At which shear strain ε_xy does the band gap of GaAs (zinc blende) reach 0.76 eV, within 0.01 eV? This is answered with r2SCAN calculations in the unnamed plane-wave code. The accessible settings are limited to 0, +0.29, +0.57, +0.86, +1.14, +1.43, +1.71 and +2 %, and no intermediate values can be run.

At 0 %, the first run gives 0.96 eV. With the first run at the end of the available range and its result too high, all remaining candidates lie on one side. +0.29 % is tried next and gives 0.94 eV. The last step went the right way but not far enough, so the next run is at +0.57 %, further on. It gives 0.91 eV. Next, a linear estimate through the last two runs gives about +1.97 %, so the run is made at +2 %, the nearest available. It gives 0.76 eV. That result lies within the tolerance, so the search stops here after four runs.